This entry documents a search for the strain along [1-100] under uniaxial stress at which HfNbP2 (P-6m2) attains a volume per atom of 16.62 Å³ (tolerance 0.01 Å³), using PBEsol in VASP. The search is restricted to the computed settings, namely -0.75, 0, +0.75 and +1.5 %.

The search begins at 0 %, where the result is 16.67 Å³. As stretching a crystal usually gives it more volume, and the value obtained so far was too high, the search continued with −0.75 %. The result was 16.62 Å³. With 16.62 Å³ at −0.75 %, the target of 16.62 Å³ is met. In total, two runs were required.